At what strain along [110] under uniaxial stress does SiCO4 (I4_1md) arrive at a transverse strain of 0.4 %, give or take 0.1 %? The search below answers this with PBEsol calculations in VASP. Because runs can only be performed at -2.4, -1.2, +1.2 and +2.4 %, the question comes down to choosing among these settings.

At +1.2 %, the opening run comes out at -0.5 %.

So far the result is too low. Physics offers a guide here: a crystal that is stretched in one direction usually shrinks across it. Following that hint, the next run uses -1.2 % and yields 0.5 %. This result is close enough to the target of 0.4 %, and the search stops.